For Ti3Al2W3C4 (P3m1), the aim is a mean nearest-neighbour distance of 2.2184 Å within 0.0008 Å, reached by varying the strain along [0001] under uniaxial stress. The runs use MACE-MPA-0 in MACE. Calculations are available only at the settings -1.6, -0.8, 0, +0.8 and +1.6 %.

The first run, at 0 %, gives 2.2225 Å. The value obtained so far is too high. Since stretching a crystal usually moves its atoms apart, the next run uses -0.8 %, which gives 2.2188 Å. This is within the tolerance, and the search ends after two runs.